On the pressure required for a given band gap of NaSbF6 (Fm-3m)

For NaSbF6 (Fm-3m), the pressure is sought at which the band gap equals 9.88 eV within a tolerance of 0.02 eV. The calculations are done with GLLB-SC in GPAW. The crystal structures had been relaxed with r2SCAN before these calculations. Runs are possible at 0, 2.5, 5 and 10 GPa, and at no intermediate or other setting.

The first run, at 0 GPa, gives 9.65 eV. The first run, at the extreme setting, gave a value that was too low, which leaves only one direction open. The run at 2.5 GPa comes next and yields 9.76 eV. Taking the last two runs and assuming a straight line, the target is expected near 5.2 GPa. The nearest possible setting is 5 GPa, and it gives 9.87 eV. This result is acceptable within the tolerance, which ends the search.